**Matching a required density within crystals that contain platinum**

We search 9 crystals that contain platinum for a density of 19.3 g/cm³ within 0.4 g/cm³, running r2SCAN in the unnamed plane-wave code on one candidate after another. We have the mean atomic mass for all candidates in advance, as listed here.

| candidate | mean atomic mass (u) |
|---|---|
| MnPt (CsCl type) | 125 |
| YPt6B2 (P6/mmm) | 142 |
| Pt2RhIr (P3m1) | 171 |
| In3Pt2 (P-3m1) | 147 |
| V7Pt (Im-3m) | 69 |
| Sr2AgPt (R3m) | 120 |
| AgPt (WC type) | 151 |
| Sr4Ca2Li3Pt3 (P1) | 86 |
| TaPtMo2 (P4_2/mmc) | 142 |

Earlier results for crystals that contain platinum show that a higher mean atomic mass mostly goes with a higher density. This guides the choice of the next candidate.

The first candidate is TaPtMo2, with a density of 14.7 g/cm³.

The value undershoots, so we select Pt2RhIr, whose mean atomic mass of 171 u is higher. This gives 19.4 g/cm³.

That result matches the target within the tolerance, and this crystal is the one the search looks for.